## Locating a target elastic constant C33 among crystals that contain sodium

Suppose we need a crystal with an elastic constant C33 of 148.1 GPa, within 8.0 GPa, from a set of 10 crystals that contain sodium. Calculations with PBEsol in the unnamed code are done for one candidate after another.

We begin from the formation energy of each candidate, known from earlier calculations and shown in the table below.

| candidate | structure | formation energy (eV/atom) |
|---|---|---|
| NaIn2TlC2 | P-6m2 | 0.854 |
| NaTaO2 | P6_3/mmc | -2.295 |
| Na2Ag2TeSe | P4mm | -0.549 |
| KNaNb2O6 | R3m | -2.570 |
| NaBiO3 | R3c | -1.154 |
| NaCuSi | P6_3/mmc | 0.192 |
| KNa2CuO2 | I4mm | -1.111 |
| Na2Zn | I4/mcm | 0.067 |
| Na2AlGaS4 | I-4 | -1.098 |
| NaZn2AlTe4 | I-42m | -0.462 |

Earlier results help here. Among crystals that contain sodium, those whose formation energy is higher mostly have an elastic constant C33 that is lower, and this guides the choice.

For NaZn2AlTe4, the first candidate, the result is 48.0 GPa.

Since the result is too low, we move to NaBiO3, whose formation energy of -1.154 eV/atom is lower. Its result is 145.8 GPa.

This is the crystal that was sought, so the search ends here.